Let me now determine at which biaxial strain in the (001) plane the density of ZrSiGe2O8 (Cmmm) equals 5.32 g/cm³ to within 0.01 g/cm³. I calculate it with rigid-ion Morse, running LAMMPS. Runs are possible at -1.6, -0.8, 0, +0.8 and +1.6 %, and at no other settings.

I begin at 0 %, which gives 5.45 g/cm³. I have a value that is too high. Because stretching a crystal usually lowers its density, the next setting to try is +0.8 %, and it yields 5.39 g/cm³.

Drawing a straight line through the last two results, I expect the target near +1.73 %. I take the closest available setting, +1.6 %, and get 5.32 g/cm³. That is within the tolerance, so I stop here.